Identifying which of the crystals that contain lanthanum meets a set band gap

This search looked for a crystal among 11 crystals that contain lanthanum whose band gap was 4.845 eV to within 0.200 eV. Each candidate was calculated separately with r2SCAN in GPAW. Structural relaxation had been done earlier with PBEsol, and those structures were used as input. Each candidate is listed below with its mean atomic mass, which was known before the search.

| candidate | structure | mean atomic mass (u) |
|---|---|---|
| KLaHf2O6 | Pmm2 | 63.10 |
| LaYAl2O6 | Imm2 | 37.78 |
| La2LuYO6 | P3m1 | 63.77 |
| LaZn3Si2 | P6/mmm | 65.20 |
| LaSc3As4 | Pm-3m | 71.68 |
| La3Mg | Cu3Au type | 110.26 |
| LaBi | rock salt | 173.94 |
| La2ScAlO6 | P4/mmm | 44.58 |
| LaS | rock salt | 85.48 |
| NaLiLa2Ti4O12 | P1 | 34.56 |
| KLaHfTiO6 | Pm | 50.04 |

Earlier results for crystals that contain lanthanum showed that those with a higher mean atomic mass mostly had a smaller band gap. This guided the choice of candidates. The first calculation, for LaBi, gave 0.000 eV. Since the last result fell short of the target, LaSc3As4 was tried next, as its mean atomic mass of 71.68 u was lower. It gave 0.000 eV. The result was below the target, so the next candidate had a lower mean atomic mass. This was LaYAl2O6 (37.78 u), which gave 4.734 eV. This crystal was accepted as the one sought, which ended the search.